The question was which of 13 crystals of four elements has a density of 6.643 g/cm³, within 0.200 g/cm³. The density was calculated with SevenNet-l3i5 in SevenNet 0.13.0, for one candidate at a time.

Below, each candidate is given with its mean atomic mass, which was known in advance.

```
candidate    structure  mean atomic mass (u)
LaYTa2O8            P2                  59.8
Li2NbVS6           R-3                  35.0
GaIn2AsN4          I-4                  53.8
MgZnPI              Pc                  61.9
Mn3ZnCd2Te6       P312                 101.7
SrCaZr2O6        I-42m                  40.6
LaAl2BiO6        Fm-3m                  49.8
LaAl2Cu3O6        C2/m                  40.0
MgCd3Sn2O8          Pm                  51.9
Mg4NbInO8          I-4                  30.9
KLiH2O2           Amm2                  13.3
Nb2VCN2           I4mm                  46.1
Ba3ZrTi2O9        Amm2                  49.5
```

Among crystals of four elements, earlier results indicate that the density is mostly higher where the mean atomic mass is higher. This served as a guide in the search.

A value of 3.634 g/cm³ was obtained for MgZnPI, the first candidate. Too low, so the search moved to a higher mean atomic mass, choosing Mn3ZnCd2Te6 at 101.7 u. It gave 6.497 g/cm³. The tolerance is met, so this is the crystal that was being looked for.